## Tuning the formation energy of HfNb5N6 (C2/m) by share of Nb replaced by Ta

This memo records a search for the share of Nb replaced by Ta at which HfNb5N6 (C2/m) reaches a formation energy of −1.11 eV/atom, give or take 0.01 eV/atom. All runs use PBE in the unnamed code. For this check, calculations are possible at 0, 40, 60, 80 and 100 % only, and I cannot add intermediate settings.

The first run, at 80 %, gives −1.03 eV/atom.
This is above the target, but one run alone does not show the trend. The second run, at 60 %, gives −1.06 eV/atom.
From the last two runs, a linear estimate points to about 27 %, so I chose 40 % as the nearest available setting. It gives −1.07 eV/atom.
Closer, but still short of the target. Going further, to 0 %, gives −1.11 eV/atom.
That is within tolerance, so I stopped there.